This section determines the share of P replaced by As at which AlP (zinc blende) attains a volume per atom of 22.81 Å³, with a tolerance of 0.10 Å³. All runs use PET-OMat-S in UPET 0.3.1. Runs are possible at 0, 25, 50, 75 and 100 % and at no other setting.

We begin at 50 %. The result is 22.15 Å³. The result lies below the target. A single run cannot reveal the trend, so the next run is at 0 %. The value there is 20.89 Å³. A straight line through the last two runs reaches the target at about 76 %. The nearest available setting is 75 %, and it gives 22.84 Å³. This meets the target of 22.81 Å³. The setting is 75 %, with a value of 22.84 Å³, found after three runs.